Selection of a crystal with a target volume per atom from crystals of space group C222

Among 11 crystals of space group C222, a crystal is sought whose volume per atom equals 19.96 Å³ to within 0.40 Å³. Candidates are calculated one after the other with PBE+U in VASP 6.6.1.

Prior to the search, the mean atomic mass of each candidate is known. These values are given below.

```
candidate    mean atomic mass (u)
Hf2GeO6                      58.4
NaNiSi2O6                    23.4
Zr2GeO6                      39.0
TlFeSi2O6                    41.2
NaCoGe2O6                    32.3
Mn7Cr4CoO16                  32.4
Eu2Pd3IrSi4                  92.8
Mn9CuAg2O16                  36.8
Si2GeO6                      25.0
Mg3Fe9O16                    29.7
LiNiGe2O6                    30.7
```

In earlier results for crystals of space group C222, the mean atomic mass and the volume per atom mostly rise together: a higher mean atomic mass goes with a larger volume per atom. This is used to select candidates.

For Mg3Fe9O16, the first candidate, the calculated volume per atom is 11.17 Å³. With the value too low, Hf2GeO6 is chosen next for its higher mean atomic mass of 58.4 u. Its result is 22.41 Å³. This is too high, so a crystal with a lower mean atomic mass is taken next: TlFeSi2O6, whose mean atomic mass is 41.2 u. It gives 15.95 Å³. The search ends here without a match. Taken together with the guiding rule, the results so far place the mean atomic mass of the wanted crystal between 41.2 u and 58.4 u, yet none of the untried candidates falls in this interval. The closest result, obtained after three runs, was that of Hf2GeO6, at 22.41 Å³.